We have 12 crystals of four elements and want one with an effective electron mass of 0.252 mₑ, give or take 0.020 mₑ. The effective electron mass is obtained from PBEsol calculations in SIESTA 5.4.2, for one candidate after another. The crystal structures had been relaxed beforehand with a different method, r2SCAN. For reference, the table below lists the band gap of every candidate, taken from earlier calculations.

```
candidate	band gap (eV)
Sc2AlIn2N5 (R3m)	0.9
LaLuAl2O6 (P4/mmm)	3.1
Ba2TiPbO6 (P4/mmm)	0.6
Ca2TaBiO6 (Amm2)	3.3
MgScGaO4 (R3m)	3.2
K2GaBO4 (F-43m)	3.4
ZrTiPb2O6 (P4/mmm)	2.2
KLaHf2O6 (P4/mmm)	3.3
La2SiGeO7 (Cm)	4.3
KLaZr2O6 (P4/mmm)	2.9
ZrAl2PbO6 (P4/mmm)	1.7
ScAl2InN4 (P4mm)	0.6
```

For crystals of four elements, previous results suggest that the effective electron mass is mostly larger where the band gap is larger. The choice is guided by this. The search begins with MgScGaO4, which gives 0.411 mₑ. To bring the value down, we pick ZrTiPb2O6, whose band gap of 2.2 eV is smaller. This yields 0.270 mₑ. Since the result lies within the tolerance, this is the crystal sought and no further candidates need checking.